We look for the thickness of a hydrogen-capped film with (110) faces that brings the minimum direct gap of SnC (zinc blende) to 3.34 eV within 0.08 eV, calculating with HSE06@PBE in GPAW 26.7.0. All calculations start from structures that were relaxed earlier with PBE. Within this protocol, a run can be made at each of 3.6, 5.4, 7.2 and 9 Å, and at no setting outside this list.

We begin at 7.2 Å, which yields 2.86 eV. Since the result is too low and the direction of change is not yet known, a second setting, 9 Å, is tested. It gives 2.48 eV.

This went the wrong way. A run on the opposite side, at 5.4 Å, gives 3.29 eV. With this the target of 3.34 eV is met within the tolerance, and the search is complete.